### Screening crystals that contain potassium for a specified volume per atom

Aim: to find which of 16 crystals that contain potassium has a volume per atom of 31.288 Å³, within 1.000 Å³. The volume per atom is calculated with AM05 in SIESTA, one candidate at a time.

For each candidate the mean atomic mass is known in advance. The table gives these values.

```
candidate           mean atomic mass (u)
K4HgP2 (R-3m)                       59.8
K2FeCuBr6 (P4/mmm)                  67.7
K4HgAs2 (R-3m)                      72.4
K6SeC (R-3m)                        40.7
KLaTiO4 (P4/nmm)                    41.4
K2PdCl4 (P4/mmm)                    46.6
K2GeSnCl6 (Pm)                      48.2
K2PtBr6 (Fm-3m)                     83.6
KTiBiO4 (P4/nmm)                    51.4
K4TiO4 (P-1)                        29.8
K4I3Cl (Pm-3m)                      71.6
K2FeCuCl6 (P4/mmm)                  41.0
KAlSiO4 (P31c)                      22.6
KH (rock salt)                      20.1
KMgP (P4/nmm)                       31.5
KNbO3 (Amm2)                        36.0
```

Within crystals that contain potassium, the mean atomic mass and the volume per atom have so far tended to rise together, those with a higher mean atomic mass mostly having a larger volume per atom. This informs the selection. First to be calculated is KTiBiO4, with 14.064 Å³. This is too low, so a crystal with a higher mean atomic mass is taken next: K2PtBr6, with 83.6 u. It gives 31.206 Å³. The search stops at K2PtBr6, whose result of 31.206 Å³ meets the target. Total: two runs.